The question was which of 11 crystals of four elements had an effective electron mass of 0.227 mₑ, within 0.020 mₑ. We calculated the effective electron mass one candidate at a time, with PBE+D3 in CP2K. The geometries came from an earlier relaxation with PBE+D3(BJ). Earlier calculations gave the band gap of each candidate. The table lists them.

| candidate | structure | band gap (eV) |
|---|---|---|
| Ga2In4Se3S3 | Cm | 1.1 |
| CdHgH3F | Amm2 | 1.2 |
| GaInSeS | R3m | 0.8 |
| Al2SbAsO8 | P222 | 2.4 |
| Ga8Te3Se3S2 | Cm | 0.6 |
| ZnHgH3F | Amm2 | 1.4 |
| LiInNF | R3m | 0.9 |
| Ca3Ga2Cl2O5 | I4/mmm | 2.5 |
| AlB5PN5 | Amm2 | 0.7 |
| Ga5In3TeSe7 | Cm | 0.4 |
| Al2AsPO8 | P222 | 3.4 |

The choice followed earlier results for crystals of four elements. In these, the effective electron mass was mostly larger where the band gap was larger.

We started with Al2SbAsO8. It gave 0.503 mₑ. Above the target. A crystal with a smaller band gap was needed. We took LiInNF (0.9 eV), which gave 0.221 mₑ. The crystal matched the target. We stopped here.